**Dependence of the density of Mg2Si (antifluorite) on pressure**

Calculations with GPAW 26.7.0 at the LDA level are used to find the pressure at which Mg2Si (antifluorite) has a density of 2.114 g/cm³ ± 0.005 g/cm³. No runs are provided outside the set 0, 1, 2 and 3 GPa.

At 0 GPa, the first calculation yields 2.081 g/cm³.
2 GPa is chosen next. The value so far is too low, and pressure raises the density. The run with 2 GPa gives 2.147 g/cm³.
The last two runs, joined by a straight line, give an estimate of 1.0 GPa. At 1 GPa, the nearest setting available, the result is 2.115 g/cm³.
The result matches 2.114 g/cm³ within the tolerance. The search ends after three runs.

Each run is given below, in the sequence in which it was carried out.

```
pressure (GPa)  density (g/cm³)
0                         2.081
2                         2.147
1                         2.115
```